Target for H6C12S4N2Cl2O (P-1): a lattice parameter a of 3.70 Å, within 0.01 Å. I change the pressure and calculate each setting with rVV10 in the unnamed plane-wave code. I can only run the calculations at 0, 1.5, 3 and 6 GPa.

I started at 3 GPa and got 3.53 Å. So far the result is too low. I know that pressure usually shortens the lattice parameters, so the next setting to try was 1.5 GPa. It gave 3.60 Å. Drawing a straight line through the last two points puts the target near −0.6 GPa. At 0 GPa, the nearest available, the result is 3.70 Å. That matches 3.70 Å within tolerance. Done.